We have 14 crystals that contain sulfur, and we want the one whose minimum direct gap comes to 1.587 eV, give or take 0.080 eV. Each candidate gets its own PBE calculation in FLEUR. We took the structures as relaxed with PBEsol and did not relax them again.

To guide the choice we have the mean atomic mass for all candidates, as listed here.

```
candidate          mean atomic mass (u)
AgAuS (Cmcm)                     112.30
ZrSO (P4/nmm)                     46.43
MgZn2S3 (P3m1)                    41.87
CdHgS2 (P3m1)                     94.28
HfS2 (rutile)                     80.87
MgZn2SeS2 (P3m1)                  49.69
AlInS3 (P6_3/mmc)                 47.60
Rb2S (P6_3/mmc)                   67.67
CaSnS2 (R-3m)                     55.73
ZnCd2S3 (I-4m2)                   64.40
MgSc2S4 (spinel)                  34.64
Cd4Hg2SeS5 (P3m1)                 90.84
InTlSeS (R3m)                    107.56
Pb5TeS4 (I4/m)                   129.18
```

Among crystals that contain sulfur, earlier results show that a higher mean atomic mass mostly comes with a smaller minimum direct gap. This guides which candidate we try next.

Starting with ZrSO, the minimum direct gap is 0.695 eV. As the result falls short of the target, MgSc2S4, with a lower mean atomic mass of 34.64 u, is calculated next and gives 1.552 eV. This is the crystal we were looking for, so the search ends here.